Screening crystals that contain rubidium by maximum zone-centre phonon frequency without LO shift

Sought is a crystal among 11 crystals that contain rubidium whose maximum zone-centre phonon frequency without LO shift lies within 20.0 cm⁻¹ of 435.8 cm⁻¹. Calculations use SevenNet-0 in SevenNet 0.13.0, one candidate after another. Given data: the mean nearest-neighbour distance of every candidate, taken from earlier calculations.

```
candidate,structure,mean nearest-neighbour distance (Å)
Rb3CuO2,R-3c,2.36
Rb3K3Ag2O2,P-4m2,2.95
Rb3TaNb2O9,Cm,2.11
Rb2CuAuO4,Amm2,2.12
CsRbGe2Br6,P4/mmm,3.00
Rb2PbO3,Cmcm,2.36
CsRb3Br2Cl2,I4/mmm,3.42
RbCdBr3,P6_3/mmc,3.02
RbNa2BiI6,Fm-3m,3.38
RbKAl2Cl8,Cmmm,2.54
RbTl2Bi,Heusler,3.58
```

Since earlier results for crystals that contain rubidium mostly pair a larger mean nearest-neighbour distance with a lower maximum zone-centre phonon frequency without LO shift, this trend directs the search.

Candidate one, RbNa2BiI6, has a maximum zone-centre phonon frequency without LO shift of 128.0 cm⁻¹. That is too low, so a crystal with a smaller mean nearest-neighbour distance comes next: RbKAl2Cl8, with a mean nearest-neighbour distance of 2.54 Å. It gives 441.0 cm⁻¹. Since this result meets the target within the tolerance, this crystal is the answer.